# Change in volume per atom among lead-doped crystals that contain germanium

We have 9 lead-doped crystals that contain germanium. We want one whose change in volume per atom is 2.866 %, give or take 0.200 %. Candidates are calculated one by one with PBE in GPAW. We start from known values. Earlier calculations give the distance to the site's neighbours listed here for each candidate.

\begin{tabular}{lrrr}
\hline
candidate & crystal structure & defect & mean distance to neighbours (Å) \\
\hline
SiGe & R3m & Pb-doped, cell of 42 atoms & 2.64 \\
PdIrGe & P4/nmm & Pb-doped, cell of 24 atoms & 2.72 \\
InCuGeS4 & I-4 & Pb-doped, cell of 35 atoms & 2.74 \\
In2Ge2O7 & Fd-3m & Pb-doped, cell of 44 atoms & 2.29 \\
Si2GeSn & Pm & Pb-doped, +1.5\% biaxial strain in the (010) plane, cell of 32 atoms & 2.67 \\
MoSiGe & I4mm & Pb-doped, cell of 27 atoms & 2.79 \\
CaBe2Ge2 & P4/nmm & Pb-doped, cell of 30 atoms & 2.58 \\
LiGeB4 & Pmmm & Pb-doped, cell of 24 atoms & 2.78 \\
Li2CdSiGe2 & R3m & Pb-doped, cell of 24 atoms & 3.11 \\
\hline
\end{tabular}

Earlier results for lead-doped crystals that contain germanium show a pattern. Those with a larger distance to the site's neighbours mostly have a larger change in volume per atom. This guides our choice. First up is Pb-doped PdIrGe, with a result of 2.479 %. The result is below the target. We move to Pb-doped InCuGeS4, with a larger distance to the site's neighbours of 2.74 Å. Its result is 2.198 %. This goes the wrong way. Pb-doped InCuGeS4 breaks the rule of thumb, which shows that the distance to the site's neighbours alone does not decide. The search continues. A larger distance to the site's neighbours should bring the value up. So we try Pb-doped MoSiGe, at 2.79 Å. The result is 2.753 %. That matches 2.866 %. The search ends after three runs.